Target: band gap of 4.719 eV (tolerance 0.100 eV). Candidates: 10 crystals that contain tellurium. Method: DD-r2SCANH, VASP, one candidate per run. Input structures: relaxed with HSE06. Each candidate is listed with its known mean atomic mass.

| candidate | mean atomic mass (u) |
|---|---|
| Al2CuAsTe2 (I-4m2) | 74.61 |
| GaBiTeO6 (P312) | 55.81 |
| Ag3TeC3S2N3 (Cm) | 49.45 |
| ZnTe (wurtzite) | 96.49 |
| Zn3TeS2 (Cmc2_1) | 64.64 |
| Zn6TeS5 (P31m) | 56.68 |
| AlAuTe2 (I-42d) | 119.79 |
| ZnTe (P6_422) | 96.49 |
| AlAgTeSe (I2_12_12_1) | 85.36 |
| TeO2 (P4_12_12) | 53.20 |

For crystals that contain tellurium, earlier results indicate that the band gap is mostly smaller where the mean atomic mass is higher. Candidates are selected accordingly.

ZnTe (wurtzite) is calculated first. Result: 2.387 eV. Since the value is below the target, TeO2 is chosen for its lower mean atomic mass (53.20 u). Result: 4.711 eV. Search complete: this crystal meets 4.719 eV.